## A wanted Debye temperature among crystals that contain indium

For 9 crystals that contain indium, a Debye temperature of 224.0 K is sought, within 6.0 K. One candidate at a time is calculated, using PBE+D3 in CP2K. The candidates are listed below, with their known mean atomic mass.

```
candidate,mean atomic mass (u)
In2BP3 (I-4m2),55.56
In2SbP (P-4m2),95.59
InTe (NiAs type),121.21
InP (zinc blende),72.90
AlIn2AsP2 (P3m1),65.58
AlInP2 (R3m),50.94
LaIn3 (Cu3Au type),120.84
AlGaIn2S6 (R3),51.87
Sr2Zn4InTl (R-3m),94.50
```

Earlier results are available for crystals that contain indium. They show that those with a higher mean atomic mass mostly have a lower Debye temperature, and the candidates are chosen accordingly.

The search begins with InP. It gives 287.2 K. This is too high. So a crystal with a higher mean atomic mass is taken next: In2SbP, with 95.59 u. It gives 225.0 K. This is the crystal that was looked for, and the search ends.